# Tuning the volume per atom of WMoSeS3 (Cm) by varying the biaxial strain in the (100) plane

We sought the biaxial strain in the (100) plane at which the volume per atom of WMoSeS3 (Cm) reaches 18.13 Å³, within 0.03 Å³. The volume per atom was calculated with PBE+D3(BJ) in VASP. Only -0.75, 0, +0.75 and +1.5 % are available as settings for the runs.

Starting at 0 %, we obtain 17.93 Å³. It is known that stretching a crystal usually gives it more volume. The result so far was too low, so the next setting was +0.75 %. This gave 18.13 Å³. This meets the target within the tolerance. The search required two runs.